For PbTiO3 (Amm2), we search for the biaxial strain in the (100) plane that brings the mean nearest-neighbour distance to 2.0048 Å. A result within 0.0009 Å counts as a match. The method is PBE, and the program is VASP. Only the following settings are possible for the runs: -3, -2, -1 and 0 %.

We start at 0 %. The result is 1.9862 Å. The search started at one end of the range, and the result was too low. That leaves only the settings on one side. I chose -1 % for the next run. The result was 1.9923 Å. The last two runs give a linear estimate of about -3.0 %. The nearest available setting is -3 %. It gives 2.0052 Å. So the target of 2.0048 Å is met within the tolerance. It took three runs.